Calculations with MACE-MPA-0 in MACE are used to track down the share of Si replaced by Ge at which the volume per atom of Si (diamond) comes to 23.4 Å³, allowing a margin of 0.2 Å³. Because runs can only be performed at 0, 25, 62.5, 87.5 and 100 %, the question comes down to choosing among these settings.

The search begins at 62.5 %, where the result is 22.0 Å³.
Too low, then. With just one result there is no telling which way to turn, so the search tries 25 % next and obtains 21.1 Å³.
The step took the value further from the target. Trying the other side, at 87.5 %, gives 22.9 Å³.
That moved in the right direction without quite getting there, and a run further on at 100 % gives 23.4 Å³.
That is within the tolerance, so the search ends there, after four runs.